**Selection of crystals that contain titanium by shear modulus**

The search looked for a shear modulus of 63.8 GPa, within 2.0 GPa, among 11 crystals that contain titanium. Each candidate was calculated in turn in the unnamed plane-wave code at the PBEsol level.

Earlier calculations had given the formation energy for each candidate, listed in the table below.

| candidate | structure | formation energy (eV/atom) |
|---|---|---|
| Ti3Cu2W | P4/mmm | -0.057 |
| TiNbAlMo | F-43m | -0.230 |
| Ti3Nb3SiGe2 | P-62m | -0.666 |
| SrCaTi2O6 | P4/mmm | -3.221 |
| TiZn2PbO6 | R3 | -1.746 |
| TiNb2Al | P4/mmm | -0.118 |
| Ti2AlPt | P3m1 | -0.453 |
| Ti3Mo2 | R-3m | -0.118 |
| Sr2TiNbO6 | I4/m | -3.117 |
| Ti2Pt2SiGe | P-4m2 | -0.943 |
| Ti2GaC | R-3m | -0.808 |

The search was guided by a trend seen earlier for crystals that contain titanium: where the formation energy was higher, the shear modulus was mostly lower.

The first candidate was Ti3Nb3SiGe2, whose shear modulus came out as 89.4 GPa.

The value lay above the target, so Ti3Cu2W, with a higher formation energy (-0.057 eV/atom), followed. It gave 50.9 GPa.

The straight line through the last two points reached the target at a formation energy near -0.261 eV/atom. The next candidate was therefore TiNbAlMo, whose formation energy is -0.230 eV/atom. It gave 50.2 GPa.

TiNbAlMo went against the expected trend, moving away from the target, which showed that more than the formation energy mattered. Since the value fell short of the target, the next candidate was Ti2AlPt, with a lower formation energy of -0.453 eV/atom. Its result was 63.0 GPa.

This crystal matched the target of 63.8 GPa, and the search was ended after four runs.